### Screening crystals that contain gallium by minimum direct gap

Which of 13 crystals that contain gallium reaches a minimum direct gap of 2.194 eV, within 0.070 eV? We answer by computing candidates in turn with GLLB-SC in GPAW. Structural relaxation preceded these calculations and used r2SCAN+D3(BJ).

Each candidate is listed with its known mean atomic mass.

| candidate | mean atomic mass (u) |
|---|---|
| Ga6TeSe5 (Cm) | 78.40 |
| Ga4TeSe3 (P2/m) | 80.43 |
| Ga2TeSe (P6_3mc) | 86.50 |
| GaInSe2 (R3m) | 85.62 |
| ZnGa2S4 (I-42m) | 47.58 |
| Al2Ga6Te3Se3S2 (Pm) | 72.26 |
| Ga2SeS (R3m) | 62.62 |
| Ga6In2Se5S3 (P3m1) | 71.19 |
| Ga2SeS (P6_3mc) | 62.62 |
| GaS (P-6m2) | 50.89 |
| Ga4Te3Se (Pm) | 92.58 |
| Al2Ga2Se3S (P3m1) | 57.80 |
| GaSe (P6_3mc) | 74.35 |

Earlier results for crystals that contain gallium show that a higher mean atomic mass mostly goes with a smaller minimum direct gap. This trend guides the choice of candidates.

We start with Ga2TeSe, which gives 1.094 eV. The result is too low. We therefore pick a crystal with a lower mean atomic mass: Ga2SeS (R3m), at 62.62 u. It gives 2.243 eV. This crystal is therefore the one sought, and the search ends.